We now ask which of 12 crystals that contain gallium has a band gap of 1.038 eV, within 0.100 eV, calculating the band gap for one candidate at a time with PBE in CP2K 2026.2. Before starting, we list the formation energy of each candidate, which is known from earlier calculations.

```
candidate    structure  formation energy (eV/atom)
GaIn2Sb3        C222_1                       -0.12
AlGaN2O8            C2                       -0.73
Zr3TiAl3Ga          Pm                       -0.44
ScGa2InO6           R3                       -2.11
Ga8As7P             Cm                       -0.37
Ga2CdSe4           I-4                       -0.64
Al3Ga3In2N8         Pm                       -0.62
GaInBi2S6        P-6m2                       -0.37
AlGaPdPt          P4mm                       -0.71
ScAlGaN3          Imm2                       -1.02
GaIn2AsP2         Imm2                       -0.30
Ga4SbAs3            Cm                       -0.30
```

Since earlier results for crystals that contain gallium mostly pair a higher formation energy with a smaller band gap, we can use the formation energy to steer the search among these candidates.

The first candidate is ScAlGaN3, and the calculation gives a band gap of 1.645 eV.

Since the result is too high, AlGaN2O8 comes next. Its formation energy of -0.73 eV/atom is higher. The calculation gives 4.070 eV.

Against the rule of thumb, the result for AlGaN2O8 moved away from the target, so the formation energy alone does not settle the matter. We proceed with the next step. As the last result is too high, we pick GaIn2Sb3, whose formation energy of -0.12 eV/atom is higher, and find 0.000 eV.

Since the value is too low, the search turns to a lower formation energy, choosing Al3Ga3In2N8 (-0.62 eV/atom). It gives 1.039 eV.

With this result inside the tolerance, we have found the crystal we were looking for.